Looking for a formation energy of -1.046 eV/atom within 0.060 eV/atom among 15 crystals of space group C2/m, calculating one candidate at a time with PET-MAD-S 1.6 in UPET.

Each candidate's mean nearest-neighbour distance is known from previous calculations and listed below.

\begin{tabular}{lr}
\hline
candidate & mean nearest-neighbour distance (Å) \\
\hline
HgSn5Se6 & 2.975 \\
TiMoN2 & 2.145 \\
MgPtSe2 & 2.551 \\
AlIn2Sb2As & 2.717 \\
Hf5NbC6 & 2.287 \\
Ga4Ru3 & 2.522 \\
Hf3N4 & 2.149 \\
LaPb2PS6 & 2.439 \\
Cu5AuSn6 & 2.598 \\
Sc3AlGa2N6 & 2.063 \\
WMoSi4 & 2.580 \\
Cu3SbTe4 & 2.689 \\
Ge3SnSe4 & 2.764 \\
Hf2V2CN3 & 2.099 \\
Li2LuBiS4 & 2.690 \\
\hline
\end{tabular}

The choice is guided by earlier results for crystals of space group C2/m, where a larger mean nearest-neighbour distance mostly came with a higher formation energy. Run 1 is TiMoN2, and the formation energy comes out as -1.154 eV/atom. That falls short. Trying a larger mean nearest-neighbour distance with Hf3N4 (2.149 Å) gives -1.928 eV/atom. The result for Hf3N4 goes against the guide, so there is more at play than mean nearest-neighbour distance. We keep going. Since the value fell short of the target, the next candidate was chosen with a larger mean nearest-neighbour distance. The calculation for Ga4Ru3 (2.522 Å) yielded -0.043 eV/atom. Going by a linear estimate, the target sits at a mean nearest-neighbour distance of about 2.324 Å. We ran Hf5NbC6 (2.287 Å), the closest left, and got -1.070 eV/atom. Good enough. Hf5NbC6 comes out at -1.070 eV/atom, so we stop here after four runs.